This report covers a search for the biaxial strain in the (0001) plane that gives SiO2 (P6_222) a mean nearest-neighbour distance of 1.6219 Å within 0.0004 Å, based on PBEsol calculations in Quantum ESPRESSO 7.5. The search is confined to 0, +1, +2 and +3 %, since runs are possible at these settings only.

Run 1 at 0 %: 1.6166 Å. Status: the value is too low. It is known that stretching a crystal usually moves its atoms apart. Setting +1 % lies on the side this indicates, and its result is 1.6192 Å. The last two runs, joined by a straight line, point to roughly +2.0 %. Run at +2 %: 1.6221 Å. This agrees with the target within tolerance, which ends the search.